The goal is an in-plane stress of -0.82 GPa for Ge2Sb2Te5 (P-3m1), give or take 0.10 GPa. The question is what biaxial strain in the (0001) plane gets there. We use LDA calculations in CP2K to find out. Runs were possible at a fixed set of settings only. These were -1.6, -0.8, +0.8 and +1.6 %.

The search begins at -1.6 %, with a result of -1.44 GPa. The search tries -0.8 % next and gets -0.75 GPa. The reason for this choice is simple. The value was too low, and more stretching needs more tensile stress. That meets the target of -0.82 GPa, so the search is over.